At which strain along [100] under uniaxial stress does the mean nearest-neighbour distance of Hf3Nb2Mo3N8 (Pm) reach 2.2027 Å, within 0.0005 Å? Calculations with PBEsol in Quantum ESPRESSO answer this. The calculations are limited to -1.5, 0, +1.5 and +3 %.

At 0 %, the starting value is 2.1988 Å. The value so far is too low. Since stretching a crystal usually moves its atoms apart, the next setting is +1.5 %, which gives 2.2030 Å. That matches 2.2027 Å within tolerance, so the search stops here, after two runs.